### Which of the crystals that contain niobium has the Fermi velocity we want

Among 8 crystals that contain niobium, which one has a Fermi velocity of 2.446 ×10⁵ m/s, within 0.060 ×10⁵ m/s? We calculate the Fermi velocity one candidate at a time with PBEsol in CP2K. The geometries used here come from an earlier relaxation with r2SCAN. For every candidate the mean atomic mass is already known, and here it is:

| candidate | mean atomic mass (u) |
|---|---|
| Nb2V (I4/mmm) | 79 |
| NbCrN2 (P-6m2) | 43 |
| NbRh (P4/mmm) | 98 |
| TiNbSiGe (Cmm2) | 60 |
| TiNbN2 (P-6m2) | 42 |
| TiNbRu2 (Heusler) | 86 |
| NbVSiC (R3m) | 46 |
| NbVN2 (P-6m2) | 43 |

What guides the choice is a trend in earlier results for crystals that contain niobium: where the mean atomic mass is higher, the Fermi velocity is mostly higher too.

Our first pick is TiNbSiGe. It comes out at 4.037 ×10⁵ m/s. The result is too high, so a crystal with a lower mean atomic mass comes next: TiNbN2, with a mean atomic mass of 42 u. It gives 2.441 ×10⁵ m/s. So the search stops here, since this crystal is the one we were after, found after two runs.